The aim is to find the strain along a shortest lattice vector under uniaxial stress at which Ga6Te3Se2S (single layer) reaches a minimum direct gap of 0.986 eV, to within 0.010 eV. We use PBE calculations, run in VASP 6.6.1. The settings we can compute are limited to 0, +1.5, +3 and +6 %.

The first run, at +6 %, gives 0.865 eV.

A first run at the outermost setting gave a value that was too low. The only way to go from there is toward the other end, so we tried +1.5 % next and got 1.047 eV.

A straight line through the last two runs reaches the target at about +3.0 %. The nearest available setting is +3 %, which gives 0.985 eV.

We have our answer: +3 %, with a result of 0.985 eV. That took three runs.

To keep things easy to follow, all runs are collected below in the order they were done.

| strain (%) | minimum direct gap (eV) |
|---|---|
| 6 | 0.865 |
| 1.5 | 1.047 |
| 3 | 0.985 |